Finding the pressure that gives Sr2HfSnO6 (P4/mmm) a set band gap

The band gap of Sr2HfSnO6 (P4/mmm) depends on the pressure. We look for the setting that gives 3.552 eV, within 0.050 eV. Each run uses PBE in GPAW 26.7.0. We restrict the search to the settings we can compute, which are 0, 4, 8 and 16 GPa.

We start at 8 GPa. The result is 3.034 eV. The value is too low. One run does not show which way to go, so we try 16 GPa. It gives 3.522 eV. This lies within the tolerance of the target, so the search ends.